Tuning the density of YAlN2 (P3m1) by pressure

Aim: to find the pressure at which the density of YAlN2 (P3m1) reaches 4.335 g/cm³, within 0.009 g/cm³. Method: PET-OMAD-S calculations in UPET. The available settings are limited to 0, 1.5, 3 and 6 GPa, and each run uses one of these.

Run 1, at 0 GPa, gives 4.237 g/cm³. At this stage the result is too low, and pressure raises the density. Setting 3 GPa is therefore run next. It gives 4.331 g/cm³. That lies within the tolerance, and no further runs are needed.